# Screening gallium-doped crystals for a given change in volume per atom

The aim is to find which of 10 gallium-doped crystals has a change in volume per atom of 2.155 %, within 0.090 %. The change in volume per atom is calculated with MACE-MPA-0 in MACE 0.3.16, one candidate at a time. Values of the distance to the site's neighbours for the candidates are known from earlier calculations and are collected below.

| candidate | crystal structure | defect | mean distance to neighbours (Å) |
|---|---|---|---|
| AlInBiAs | P3m1 | Ga-doped, cell of 36 atoms | 2.702 |
| CN | Pnnm | Ga-doped, cell of 64 atoms | 1.770 |
| Na2MnCoAs2 | P-4m2 | Ga-doped, cell of 24 atoms | 2.430 |
| Si5Ge2C | R3m | Ga-doped, cell of 32 atoms | 2.372 |
| HfGeO4 | Cmmm | Ga-doped, −0.8% biaxial strain in the (010) plane, cell of 24 atoms | 2.002 |
| NaAlSi | P4/nmm | Ga-doped, cell of 24 atoms | 2.667 |
| Zr10Al3Sb3 | P-62m | Ga-doped, cell of 32 atoms | 3.042 |
| SiGeO4 | P2_12_12 | Ga-doped, cell of 24 atoms | 1.968 |
| ZrSiO4 | I4_1/a | Ga-doped, cell of 60 atoms | 1.862 |
| AlIn3Sb2P2 | Cm | Ga-doped, cell of 32 atoms | 2.564 |

In earlier results for gallium-doped crystals, those with a larger distance to the site's neighbours mostly had a smaller change in volume per atom. The search relies on this trend when choosing candidates.

The calculation for Ga-doped NaAlSi, the first candidate, gives 0.661 %. Because the last result is too low, the search moves to a crystal with a smaller distance to the site's neighbours, namely Ga-doped HfGeO4 (2.002 Å). The result is 0.718 %. This is too low, so the next candidate should have a smaller distance to the site's neighbours: Ga-doped ZrSiO4, with 1.862 Å. It gives 1.362 %. The result lies below the target, so the search turns to Ga-doped CN, whose distance to the site's neighbours of 1.770 Å is smaller. Its calculated value is 2.399 %. The interval from 1.770 Å to 1.862 Å is where, according to the results and the guiding rule, the distance to the site's neighbours of the wanted crystal should lie. None of the candidates not yet computed falls inside it, and the search therefore ended without a result. Its closest approach was Ga-doped CN, at 2.399 %.